Here the question is at which biaxial strain in the (0001) plane the strain normal to the plane of In2Ni3Cu (P-6m2) comes to 0.3 % (within 0.1 %). Calculations with PBEsol in SIESTA 5.4.2 provide the answer. Runs are available at -1, -0.5, +0.5 and +1 % and at no other settings.

At +0.5 %, the starting point, the result is −0.3 %. The value so far is too low. Since a crystal that is stretched in a plane usually gets thinner across it, the next run moved to −0.5 %, which gave 0.3 %. This meets the target: at −0.5 %, the result is 0.3 %, after two runs in total.